Density of Mg2Cd2TeSe3 (Cm) as a function of biaxial strain in the (001) plane

We look for the biaxial strain in the (001) plane at which Mg2Cd2TeSe3 (Cm) has a density of 4.465 g/cm³. A deviation of up to 0.006 g/cm³ is accepted. Each run is a PBE calculation with VASP 6.6.1. Runs are only possible at -1.2, 0, +1.2 and +2.4 %.

The first run, at 0 %, gives 4.423 g/cm³.

The search stands at a value that is too low. It is known that stretching a crystal usually lowers its density. Following that, the next setting is -1.2 %. It gives 4.467 g/cm³.

That is close enough to 4.465 g/cm³. We stop after two runs.